### Biaxial strain in the (001) plane as a control on the density of GaTlBi2 (P4/mmm)

For GaTlBi2 (P4/mmm), we search for the biaxial strain in the (001) plane that yields a density of 10.455 g/cm³ within 0.010 g/cm³, running PBEsol calculations in GPAW. We restrict the runs to -1, 0, +1 and +2 %, and no intermediate settings are computed.

The first run, at 0 %, gives 10.391 g/cm³.

The current result is too low, and stretching a crystal usually lowers its density. The next run therefore uses −1 % and yields 10.456 g/cm³. With this result inside the tolerance, the search concludes.